The task is to find, among 9 films that contain boron, a crystal whose ionisation energy is 7.18 eV, within 0.04 eV. Each candidate is calculated in turn with HSE06 as implemented in VASP. The geometries were taken from a preceding relaxation with r2SCAN.

The table below lists the band gap of the candidates, as obtained in earlier calculations.

```
candidate          crystal structure    film  band gap (eV)
AlBN2(010)                    Pmc2_1  15.1 Å            3.3
Zn2AgBO4(100)                  I-42m   4.7 Å            2.5
CaPdBN(100)                   P4/nmm   9.3 Å            0.3
B3P2N(100)                      Imm2   9.0 Å            2.0
B5Sb2AsP2(11-20)                 R3m   3.4 Å            2.0
B3AsP2(11-20)                   P3m1   8.1 Å            1.3
Ga4BSb2As3(11-20)                R3m   8.0 Å            1.1
Ga2BAs3(11-20)                  P3m1   5.8 Å            0.7
B2Te5(100)                      I4/m  11.5 Å            1.2
```

Earlier results for films that contain boron show a tendency for the ionisation energy to be higher when the band gap is larger. This is used to guide the selection.

The search begins with B3P2N(100). Its ionisation energy is 6.18 eV. Since the result is too low, the next candidate should have a larger band gap. We choose Zn2AgBO4(100), with 2.5 eV, and obtain 7.17 eV. This crystal is therefore the one that was sought, and the search ends after two runs.